## Determination of the biaxial strain in the (0001) plane that yields a target in-plane stress in WMoSe2S2 (P-6m2)

We determine the biaxial strain in the (0001) plane at which the in-plane stress of WMoSe2S2 (P-6m2) reaches -8.342 GPa to within 0.800 GPa, using PBE+D3(BJ) calculations performed with VASP. In the present work, only the settings -3, -1.5, +1.5 and +3 % were accessible to calculation.

The search starts at -1.5 % and returns -4.127 GPa.

The value obtained so far is too high. Since more stretching needs more tensile stress, the next run used -3 %, which gave -8.771 GPa. This falls within the tolerance, and the search is accordingly concluded.